### AlGa2As3 (Imm2): choice of strain along [010] under uniaxial stress for a target band gap

Question: which strain along [010] under uniaxial stress brings the band gap of AlGa2As3 (Imm2) to 1.38 eV, within 0.01 eV? Method: r2SCAN in VASP. PBEsol was used for the preceding structure relaxation. Only 0, +1, +2 and +3 % can be used as settings.

Starting at +3 % gives a value of 1.17 eV. The search began at the end of the range. That first value was too low. So the remaining settings all lie on one side. Next comes +2 %, which gives 1.25 eV.

The last two points, joined by a straight line, meet the target at about +0.4 %. The closest setting on offer is 0 %. There the value is 1.38 eV. That is within the allowed distance from 1.38 eV. The search is complete.

The complete set of runs is tabulated here in sequence.

| strain (%) | band gap (eV) |
|---|---|
| 3 | 1.17 |
| 2 | 1.25 |
| 0 | 1.38 |